Suppose we need the mean nearest-neighbour distance of NaTi2BiO6 (P4mm) to be 1.9610 Å, within 0.0006 Å. Calculations with LDA in VASP tell us which biaxial strain in the (001) plane achieves this. Calculations are available only at the following settings: 0, +0.5, +1 and +1.5 %.

The first run, at +1.5 %, gives 1.9655 Å. With the result too high, we can rely on a simple physical fact: stretching a crystal usually moves its atoms apart. The setting that this suggests next is +1 %, and it gives 1.9613 Å. That is close enough to the target of 1.9610 Å, and the search stops.